Task: among 12 crystals of space group Imma that contain oxygen, find one with a lattice parameter a of 5.33 Å, within 0.03 Å. Method: LDA. Program: CP2K. One candidate per run.

The table gives the known mean atomic mass of each candidate.

```
candidate  mean atomic mass (u)
InGaZnO4                  44.85
MgGaInO4                  38.98
Zn2SnO4                   44.78
TiMnO3                    30.16
CdTiO3                    41.65
ZnCdSnO4                  51.50
Zr2CO                     52.61
InCuSnO4                  51.58
ZnAlInO4                  38.74
TiZnO3                    32.25
MgTiO3                    24.03
ZnAlGaO4                  32.30
```

The choice uses a trend seen before in crystals of space group Imma that contain oxygen. Crystals of this kind with a higher mean atomic mass mostly have a larger lattice parameter a. The first candidate, InGaZnO4, gives 6.00 Å. The last result is too high, so the search moves to a lower mean atomic mass. TiMnO3 (30.16 u) gives 5.39 Å. The result is too high. Next is a crystal with a lower mean atomic mass: MgTiO3, with 24.03 u. It gives 5.33 Å. The result is within the tolerance. This crystal is the answer. The search took three runs.